Biaxial strain in the (100) plane as a control of the density in SiGeO4 (Cm)

For SiGeO4 (Cm), we seek the biaxial strain in the (100) plane giving a density of 2.495 g/cm³, with a tolerance of 0.004 g/cm³, from PET-MAD-S 1.6 calculations carried out in UPET 0.3.1. Calculations are available only at -3, -2, -1 and 0 %.

The first run, at -3 %, gives 2.556 g/cm³. It is known that stretching a crystal usually lowers its density. As the result was too high, the search moved to -2 % and obtained 2.524 g/cm³. From the last two runs, a linear estimate puts the target at about -1.1 %. The closest available setting is -1 %, which gives 2.494 g/cm³. This value falls within the tolerance, and no further runs are needed.